Finding the biaxial strain in the (001) plane at which TlCuTe2 (I-42d) reaches a target volume per atom

The question addressed here is the biaxial strain in the (001) plane needed for the volume per atom of TlCuTe2 (I-42d) to reach 31.35 Å³ within 0.02 Å³. It is answered by PET-MAD-S 1.6 calculations run in UPET 0.3.1. Calculations are available only at -1.5, -1, -0.5 and 0 %.

A first calculation at -1 % yields 31.14 Å³. So far the value is too low. It is known that stretching a crystal usually gives it more volume. The next run accordingly used -0.5 % and obtained 31.25 Å³.

A straight line through the last two runs reaches the target at about -0.05 %. The nearest available setting is 0 %, which gives 31.36 Å³. This lies within the tolerance, and the search ends after three runs.